To find a shear modulus of 84.44 GPa within 3.00 GPa among 13 crystals that contain magnesium, we calculated the candidates one at a time with SevenNet-l3i5+D3(BJ) in SevenNet. Earlier calculations give the formation energy of each candidate, listed below.

```
candidate,structure,formation energy (eV/atom)
Mg4Ti2SiGeO12,R3,-2.74
MgZnHgTe3,C222_1,-0.43
MgGeO3,C2/m,-2.12
MgCdGe2O6,R3,-1.85
MgZn4CdO6,Cm,-1.57
Mg4CdO5,Immm,-2.43
MgTiO3,cubic perovskite,-2.56
MgSiO3,R3c,-2.72
CaMg4O5,Immm,-2.82
Mg3Bi2S2Cl8,C2/m,-1.28
Mg5Zn3TeSeS6,Cm,-1.13
MgZnF4,I4_1md,-2.98
Mg2SiGeN4,Pc,-1.03
```

The choice is guided by earlier results for crystals that contain magnesium, where the shear modulus is mostly lower when the formation energy is higher. A first calculation for MgSiO3 gives a shear modulus of 124.54 GPa. That is too high, so next comes a crystal with a higher formation energy: MgCdGe2O6, at −1.85 eV/atom. It gives 69.71 GPa. Going by a linear estimate through the last two results, the target needs a formation energy of about −2.08 eV/atom. Next is MgGeO3, closest at −2.12 eV/atom, which gives 33.15 GPa. That went the wrong way: MgGeO3 is further from the target, which shows that the formation energy doesn't decide everything. We carry on. Since that is too low, we pick MgTiO3, whose formation energy is lower at −2.56 eV/atom. Its result is 85.60 GPa. So this is the crystal we were looking for.